Screening crystals of two elements for a target transverse speed of sound

rSCAN calculations in VASP, one candidate at a time, are used to find which of 8 crystals of two elements reaches a transverse speed of sound of 4.0 km/s within 0.1 km/s. Each candidate's mean atomic mass is available beforehand:

| candidate | structure | mean atomic mass (u) |
|---|---|---|
| HfN | rock salt | 96.25 |
| TiPt3 | Cu3Au type | 158.28 |
| GeO2 | rutile | 34.88 |
| BaTe | rock salt | 132.47 |
| HfRu | CsCl type | 139.78 |
| InN | wurtzite | 64.41 |
| MgO | rock salt | 20.15 |
| GaAs | zinc blende | 72.32 |

Guided by earlier results, in which crystals of two elements with a higher mean atomic mass mostly show a lower transverse speed of sound, the search proceeds accordingly.

GeO2 is tried first, with a transverse speed of sound of 4.9 km/s. Too high. A higher mean atomic mass is needed, so GaAs (mean atomic mass 72.32 u) is calculated, giving 2.9 km/s. Linear estimation suggests a mean atomic mass of about 51.73 u. Among those left, InN (64.41 u) is closest, with a result of 3.0 km/s. The search ends without a match. The results so far and the guiding rule place the wanted mean atomic mass between 34.88 u and 64.41 u, but no untried candidate falls in this interval. The closest result is that of GeO2, at 4.9 km/s.